The aim is to identify, among 10 crystals that contain copper, one with a mean nearest-neighbour distance of 2.275 Å (within 0.030 Å), calculating candidates one after another with PET-OMat-S in UPET 0.3.1. The mean atomic mass is already known for every candidate and is listed below.

```
candidate,mean atomic mass (u)
Co3Ni2CuRh2 (Fmm2),70.4
GaCu2Ag (F-43m),76.2
ZnCu2 (I4/mmm),64.2
CuO (wurtzite),39.8
In4CoCu7 (P-3m1),80.3
Cu5AuCl6 (R3),60.6
Al2GaIn3Cu6O12 (P-31m),43.4
Cu3AuCl4 (I4/mmm),66.2
NiCu6Pt (P4/mmm),79.4
CuSe (P6_3/mmc),71.3
```

Earlier results for crystals that contain copper show that those with a higher mean atomic mass mostly have a larger mean nearest-neighbour distance. This trend guided the choice of candidates.

The search opens with Cu3AuCl4, whose mean nearest-neighbour distance comes out at 2.523 Å.

As the value is above the target, Cu5AuCl6 is chosen next for its lower mean atomic mass of 60.6 u, and it gives 2.322 Å.

Too high. A crystal with a lower mean atomic mass is chosen, Al2GaIn3Cu6O12 (43.4 u), and gives 1.917 Å.

At the end of the search, no candidate matched. The results so far, combined with the rule that guided the selection, narrow the expected mean atomic mass to values between 43.4 u and 60.6 u. No candidate left untried falls within these bounds. The closest result, 2.322 Å, was obtained for Cu5AuCl6 over three runs in total.